The question to be answered is at which strain along [001] under uniaxial stress the minimum direct gap of KNaAl2Te4 (I422) reaches 1.977 eV, within 0.004 eV. It is answered by calculations with r2SCAN in the unnamed plane-wave code. Calculations can be carried out at the following settings only: -3, -1.5, 0, +1.5 and +3 %.

A starting value of 1.998 eV is obtained at 0 %.

As the result lies too high and one run gives no direction, a second calculation is carried out at +1.5 %. It yields 1.979 eV.

The result agrees with the target within the tolerance, so the search is stopped after two runs.